### Pressure required for a given lattice parameter c in Si3Ge (R3m)

The pressure at which Si3Ge (R3m) attains a lattice parameter c of 18.864 Å, within 0.010 Å, is sought through calculations with Tersoff in LAMMPS 22 Jul 2025. Values exist only at 0, 1, 2, 3 and 4 GPa, with no intermediate settings.

The first run, at 0 GPa, gives 18.998 Å.

With the current value too high, the search moves to 2 GPa, because pressure usually shortens the lattice parameters. This setting gives 18.865 Å. This meets the target within the tolerance and concludes the search.